### Selecting among crystals of space group I-4 by their effective electron mass

The question here is which of 12 crystals of space group I-4 has an effective electron mass of 1.96 mₑ to within 0.07 mₑ. We calculate the effective electron mass candidate by candidate with PBE, using CP2K. We start from the band gap values of the candidates, which earlier calculations have already provided.

| candidate | band gap (eV) |
|---|---|
| BaHfSnPbO6 | 3.176 |
| GeSnSe4 | 1.423 |
| KLaZrHfO6 | 3.683 |
| SrHfTiPbO6 | 2.507 |
| Li2AlInSe4 | 2.053 |
| ZnGaInTe4 | 0.847 |
| LaScNb2O8 | 3.401 |
| Ge5SnN8 | 1.012 |
| ZrHfSn2O8 | 2.906 |
| ZrTiSn2O8 | 2.093 |
| ScZnCdCuS4 | 1.444 |
| ZnHgSiS4 | 1.728 |

Earlier results for crystals of space group I-4 show that those with a larger band gap mostly have a larger effective electron mass, and we use this to guide the choice among them. The search starts with ScZnCdCuS4, which gives 0.33 mₑ. To bring the result up, we pick a crystal with a larger band gap, namely LaScNb2O8 (3.401 eV), and obtain 2.00 mₑ. That result lies within the tolerance, which makes this crystal the one sought. The search took two runs in total.